The aim is to identify, from 9 single layers that contain sulfur, a crystal whose electron affinity equals 3.63 eV with a tolerance of 0.06 eV. Candidates are calculated one after another with HSE06 in VASP. Structural relaxation was carried out beforehand at the PBE level. Previously computed values of the band gap are collected for all candidates in the following table.

| candidate | band gap (eV) |
|---|---|
| Ge4Se3S | 1.76 |
| CrSiTeS2 | 1.68 |
| ZrHfTeSeS2 | 0.67 |
| Bi4TeS5 | 1.60 |
| ZrHfSeS3 | 1.66 |
| Hf2TiSe2S4 | 1.15 |
| Zr3HfS8 | 2.01 |
| HfSn3Se2S6 | 1.40 |
| Hf2SnSeS5 | 1.61 |

Earlier results for single layers that contain sulfur indicate that those with a larger band gap mostly have a smaller electron affinity, and this trend guides the choice of candidates.

For the first candidate, Hf2SnSeS5, the calculated electron affinity is 5.27 eV. Since the result lies above the target, the next candidate should have a larger band gap. The choice is Ge4Se3S (1.76 eV), giving 3.10 eV. A straight line through the last two results places the target at a band gap of about 1.72 eV. Of the remaining candidates, CrSiTeS2 (1.68 eV) comes closest and gives 4.26 eV. The search concludes without identifying a suitable crystal. The data gathered so far, together with the search criterion, place the required band gap in the range 1.68 eV to 1.76 eV, yet no candidate still awaiting calculation lies in this range. The nearest value, 3.10 eV, belongs to Ge4Se3S.